Adjusting share of Cd replaced by Mg to reach a target volume per atom in Cd3Se2S (Cmc2_1)

Using r2SCAN in VASP, runs on Cd3Se2S (Cmc2_1) are made at several values of share of Cd replaced by Mg until the volume per atom comes to 25.4 Å³, within 0.1 Å³. No settings other than 0, 33.3, 66.7, 83.3 and 100 % could be computed in this series.

At 33.3 %, the result was 26.7 Å³.

As the value is too high and the direction is not yet known, a second point was calculated at 0 %. The result was 27.7 Å³.

A linear estimate from the last two results places the target near 77 %. The run at 83.3 %, the closest setting available, gave 25.4 Å³.

With 25.4 Å³ at 83.3 %, the target of 25.4 Å³ is met. The search is complete after three runs.